For HfSi2GeO8 (Imm2), we are looking for the biaxial strain in the (001) plane that gives an in-plane stress of −3.8 GPa within 0.8 GPa. Each run is a PBEsol calculation in GPAW 26.7.0. For now, the set of settings we can run is limited to -2, -1, +1 and +2 %.

At +1 %, the starting point, the result is 3.8 GPa.
Our current value is too high, and more stretching needs more tensile stress. That tells us which side to search, so the next setting was −1 %, giving −4.2 GPa.
This is close enough to the target of −3.8 GPa, and we stop after two runs.
By interpolation between the runs, exactly −3.8 GPa lies at about −0.90 %.